# Minimum direct gap across crystals of three elements: progress toward a match

Which of 12 crystals of three elements has a minimum direct gap of 1.7 eV, within 0.1 eV? To answer this, we calculated the minimum direct gap of the candidates one at a time, with rev-vdW-DF2 in CP2K. Before these calculations, the crystal structures had been relaxed with PBE. The table below gives the mean atomic mass of each candidate, which was known before the search began.

```
candidate,structure,mean atomic mass (u)
YGa5N6,C2/m,43.5
Hf3SnO8,Amm2,65.2
Y2InN3,Immm,55.8
KSbSe2,P2/c,79.7
K2GeAs2,Ibam,60.1
Zr3Ge3N8,R3,43.1
HfSn3O8,Pmmm,55.2
ZnGeN2,Pna2_1,41.5
In2Si2O7,C2/m,36.2
ScBN2,Pna2_1,20.9
ZrSi5C6,R3,25.3
Li6BrF5,P2/m,18.0
```

Since earlier work on crystals of three elements found that a higher mean atomic mass usually accompanies a smaller minimum direct gap, the candidates were chosen with this in mind.

Our starting point was ScBN2, for which the calculation gave 1.9 eV.

That was higher than wanted, so the search continued with ZrSi5C6, which has a higher mean atomic mass at 25.3 u. Its result was 1.9 eV.

With the value above the target, we moved to In2Si2O7, whose mean atomic mass of 36.2 u is higher, and found 2.6 eV.

Against our expectation, In2Si2O7 took us further from the target, which shows that the mean atomic mass is not the only factor involved. The search went on nonetheless. With the value above the target, we moved to K2GeAs2, whose mean atomic mass of 60.1 u is higher, and found 0.8 eV.

The last two results, joined by a straight line, suggest a mean atomic mass of about 48.2 u. The nearest remaining candidate is YGa5N6 (43.5 u), for which we found 1.1 eV.

Since the value lay below the target, the next candidate was ZnGeN2, which has a lower mean atomic mass of 41.5 u, and its calculation returned 1.7 eV.

With this result the sought crystal had been found, and no further candidates were examined.